Among 8 crystals of space group Pmm2 that contain bismuth, we look for one with a density of states near the Fermi level of 0.39 states/eV per atom, to within 0.01 states/eV per atom. Calculations use PBEsol in GPAW 26.7.0, one candidate per run. All structures used here come from a prior relaxation with PBE. The mean atomic masses of all candidates are available beforehand and listed here:

| candidate | mean atomic mass (u) |
|---|---|
| CuPdSnBi | 124 |
| AlGaBiN | 80 |
| CuAuSnBi | 147 |
| NiCuSnBi | 112 |
| KNb2BiO6 | 53 |
| InCu6Bi | 88 |
| CuAgSnBi | 125 |
| Cu3Ag3Bi2 | 117 |

Earlier results for crystals of space group Pmm2 that contain bismuth point to a trend. A higher mean atomic mass mostly comes with a higher density of states near the Fermi level, so we pick candidates accordingly. The first candidate is KNb2BiO6, with a density of states near the Fermi level of 0.36 states/eV per atom. The result is below the target, which points to a crystal with a higher mean atomic mass. For AlGaBiN, with a mean atomic mass of 80 u, the value obtained is 0.40 states/eV per atom. The result is close enough to 0.39 states/eV per atom, so we have found the crystal we were after.